For HfSi2GeO8 (P3m1), the pressure is to be found at which the volume per atom equals 20.5 Å³ within 0.1 Å³. To this end, a series of calculations is performed in MACE 0.3.16 with MACE-MPA-0. Runs were possible at 0, 1.5, 3 and 4.5 GPa only, and the discussion below is confined to these settings.

Beginning at 0 GPa, the first run returns 21.2 Å³. At 1.5 GPa, the calculation gives 20.9 Å³. This setting was selected because the preceding value was too high and because pressure lowers the volume per atom.

From the last two runs, a linear estimate gives about 3.5 GPa. Of the available settings, 3 GPa lies closest, and it yields 20.7 Å³. A straight line through the last two results reaches the target at about 4.5 GPa. The nearest available setting is 4.5 GPa, which gives 20.4 Å³. With this result, the target of 20.5 Å³ is met within the tolerance, and the search concludes after four runs.